Sought: the biaxial strain in the (010) plane at which TiVO4 (Cm) has a volume per atom of 12.50 Å³, within 0.02 Å³. Calculated with MACE-MPA-0 in MACE. The available settings are limited to -1.2, 0, +1.2 and +2.4 %.

A first run at 0 % yields 12.20 Å³.

The value so far is too low. Since stretching a crystal usually gives it more volume, the next run uses +2.4 %, which gives 12.51 Å³. That is close enough to the target, so the search stops here.